Let's find, for PdBr2 (C2/c), the share of Br replaced by Te at which the distance to the site's neighbours is 2.5176 Å, allowing 0.0050 Å either way. The calculations are done with PBE+D3(BJ) in VASP. Our options for the calculation are 0, 4.17, 6.25 and 12.5 %. Any answer has to be one of these.

At 12.5 %, the first calculation comes out at 2.5591 Å.

Look at where we started: an end of the range, and the value was already too high. Only one direction is left, so we go to 4.17 %, which gives 2.5207 Å. That is within the tolerance, so we stop.